## Selecting among crystals that contain sodium by band gap

The candidates are 14 crystals that contain sodium, and the target is a band gap of 2.26 eV, within 0.20 eV. Calculations with LDA in Quantum ESPRESSO 7.5 treat them one at a time. The following table collects the volume per atom of each candidate from earlier calculations.

| candidate | structure | volume per atom (Å³) |
|---|---|---|
| Cs2NaScF6 | Fm-3m | 15.816 |
| NaInSe2 | R-3m | 22.846 |
| Na2SeO | P6_3mc | 17.440 |
| KNaH2 | P4/mmm | 17.073 |
| NaNbO3 | cubic perovskite | 11.973 |
| NaAlGe | half-Heusler | 20.157 |
| NaAu2N | P4/mmm | 20.104 |
| NaMgAs | P4/nmm | 21.798 |
| Na2Se | antifluorite | 24.529 |
| NaLi2As | Heusler | 15.409 |
| NaF | P6_3/mmc | 14.081 |
| Na2Hg2CS | P-6m2 | 19.691 |
| BaNaZrNbO6 | F-43m | 13.251 |
| Na2NbSbO6 | Fm-3m | 11.898 |

The choice is guided by earlier results for crystals that contain sodium: in these, a larger volume per atom mostly comes with a smaller band gap. The search opens with Cs2NaScF6, at 7.09 eV. The value is too high, which points to a larger volume per atom. The next candidate, Na2Se at 24.529 Å³, gives 2.02 eV. A straight line through the last two results puts the target at a volume per atom of about 24.117 Å³. Of the remaining candidates, NaInSe2 comes nearest with 22.846 Å³ and gives 0.91 eV. NaInSe2 does not follow the rule of thumb, since its result lies further from the target. Factors besides the volume per atom play a part, and the search continues. With the result below the target, the search moves to a smaller volume per atom and takes NaAlGe (20.157 Å³), which gives 0.29 eV. The result for NaAlGe moved away from the target, against the rule of thumb, so the volume per atom is not all that matters. The search continues. Since the result falls short of the target, the next choice is KNaH2, whose volume per atom of 17.073 Å³ is smaller. It yields 2.13 eV. This crystal meets the target of 2.26 eV, so the search ends after five runs.